Crystals of two elements: screening for a target band gap

Among 13 crystals of two elements, a crystal with a band gap of 7.9 eV is sought, within a tolerance of 0.2 eV. Each candidate is calculated in turn, with HSE06@PBE in GPAW. All calculations start from geometries relaxed with LDA. The candidates and their known values of the mean atomic mass are listed below.

```
candidate    structure  mean atomic mass (u)
SiO2            P3_221                  20.0
WO3             P6/mmm                  58.0
GeO2            P3_221                  34.9
Ta2O5           I4/mmm                  63.1
SnF2          fluorite                  52.2
ZnS        zinc blende                  48.7
Ge3N4            Fd-3m                  39.1
SnO2            P3_221                  50.2
SiO2          P4_32_12                  20.0
MgO           P6_3/mmc                  20.2
CdS             P6_3mc                  72.2
BP         zinc blende                  20.9
BaS          rock salt                  84.7
```

For crystals of two elements, previous results indicate that the band gap is mostly smaller when the mean atomic mass is higher. This is used to order the candidates.

1. The first calculation, for MgO, yielded 5.2 eV.
2. Too low. Following the rule of thumb, SiO2 (P3_221) was chosen next for its lower mean atomic mass of 20.0 u, and it gave 7.9 eV.

The result matches the target of 7.9 eV, so this is the crystal that was looked for. The search took two runs.